### Selecting a crystal by band gap from a set of crystals that contain antimony

Using mBJ calculations in VASP 6.6.1, one crystal at a time, we look among 9 crystals that contain antimony for a band gap of 0.65 eV, within 0.10 eV. The calculations were done on structures relaxed beforehand with a separate method, PBEsol.

Each candidate is listed below together with its mean atomic mass, which is known beforehand.

| candidate | structure | mean atomic mass (u) |
|---|---|---|
| AlIn3Sb4 | P3m1 | 107.3 |
| Sb3N5 | Cmcm | 54.4 |
| Al2GaSb3 | Imm2 | 81.5 |
| LiMg14SbO16 | P4/mmm | 22.7 |
| PbSb2O6 | P-31m | 60.7 |
| Al3SbAsP | P3m1 | 51.4 |
| AlGa4Sb5 | I-4 | 91.5 |
| AlGa3In2Sb6 | Cm | 99.7 |
| CdSb2O6 | P-31m | 50.2 |

Earlier results for crystals that contain antimony show that mean atomic mass and band gap mostly move in opposite directions, so that a higher mean atomic mass tends to go with a smaller value of band gap. We use this to guide the choice among the candidates.

1. The search opens with LiMg14SbO16, whose band gap is 2.01 eV.
2. Since the result is too high, we choose PbSb2O6, whose mean atomic mass of 60.7 u is higher. The calculation gives 3.09 eV.
3. Contrary to our rule of thumb, PbSb2O6 takes us further from the target. Clearly the mean atomic mass does not decide everything, and the search goes on. Since the result is too high, we choose AlIn3Sb4, whose mean atomic mass of 107.3 u is higher. The calculation gives 0.70 eV.

The result meets the condition, so this is the crystal sought, found after three runs.